For Au (fcc), the strain along [001] under uniaxial stress is to be found at which the uniaxial stress comes to -0.209 GPa, with a tolerance of 0.050 GPa. The runs are done with PBEsol in VASP. Runs may be carried out at -1.6, -0.8, +0.8 and +1.6 %, and at no other settings.

At +0.8 %, a value of 0.277 GPa is found in the first run. Because more stretching needs more tensile stress, a value that is too high indicates on which side the next setting should lie. The setting -0.8 % was taken and yielded -0.231 GPa. The target of -0.209 GPa is reached within the tolerance. No further settings were tried. Interpolation between the runs places exactly -0.209 GPa at about -0.731 %.